# Search over pressure for a target minimum direct gap of TiGeO4 (P-4m2)

Using PBE in VASP, I searched for the pressure at which TiGeO4 (P-4m2) has a minimum direct gap of 2.08 eV, within 0.01 eV. The answer has to come from runs at 0, 2, 4 and 8 GPa, as I cannot run at any other setting.

My first run was at 4 GPa, and the result is 2.02 eV. That is too low, and one run does not show which way to go, so I made a second run at 8 GPa. It gives 2.08 eV. The result meets the target of 2.08 eV within the tolerance, so the search ends after two runs.